Biaxial strain in the (100) plane required for a given volume per atom in Bi2Sb4Te8Se (Cm)

The biaxial strain in the (100) plane at which Bi2Sb4Te8Se (Cm) attains a volume per atom of 32.16 Å³, within 0.06 Å³, is sought through calculations with PBE+D3(BJ) in VASP 6.6.1. Values exist only at 0, +1.5, +3 and +4.5 %, with no intermediate settings.

The search starts at 0 %, with 31.64 Å³.
With the current value too low, the search moves to +1.5 %, because stretching a crystal usually gives it more volume. This setting gives 32.12 Å³.
The search ends at +1.5 %, where the value of 32.12 Å³ meets the target.